Candidates: 15 crystals that contain zinc. Wanted: a band gap of 2.8 eV, tolerance 0.1 eV. The band gap is computed candidate by candidate with WC in FLEUR MaX-R8.1. Before these calculations, the geometries were relaxed with r2SCAN.

Already available for all candidates: the mean atomic mass.

| candidate | structure | mean atomic mass (u) |
|---|---|---|
| ZnCuO2 | P3m1 | 40.23 |
| ZnHgTeSe | P3m1 | 118.14 |
| MgZnO2 | P-3m1 | 30.42 |
| Zn2GaIn3O8 | R-3m | 48.07 |
| Mg5ZnO6 | P4/mmm | 23.57 |
| CaZn3O4 | R-3m | 37.53 |
| Li2ZnSnS4 | Pc | 40.78 |
| Zn3CdO4 | Cm | 46.57 |
| Zn3HgS4 | Pm | 65.62 |
| Mg3Zn3Al4N8 | C2 | 27.17 |
| Zn4TeSeS2 | Cm | 66.53 |
| Zn2PBr | P-6m2 | 60.41 |
| Zn3PbS4 | Pm-3m | 66.45 |
| MgZnSe2 | R3m | 61.91 |
| ZnCdTe2 | P3m1 | 108.25 |

For crystals that contain zinc, earlier results link mean atomic mass and band gap. A higher mean atomic mass mostly means a smaller band gap. The next candidate is chosen on that basis.

First: Zn3PbS4. Result: 0.0 eV. Too low. So the next pick has a lower mean atomic mass. Mg5ZnO6, with 23.57 u, gives 2.8 eV. This crystal fits. The search is complete after two runs.